We ask at which pressure the volume per atom of SnPbSeS (R3m) reaches 25.87 Å³, within 0.06 Å³. We answer this with r2SCAN calculations in VASP. Calculations are available only at 0, 1, 2 and 3 GPa.

We start at 0 GPa. This gives 26.78 Å³.

The current result is too high. It is known that pressure lowers the volume per atom. This points to 2 GPa, which yields 25.88 Å³. This agrees with the target within the tolerance, and the search ends.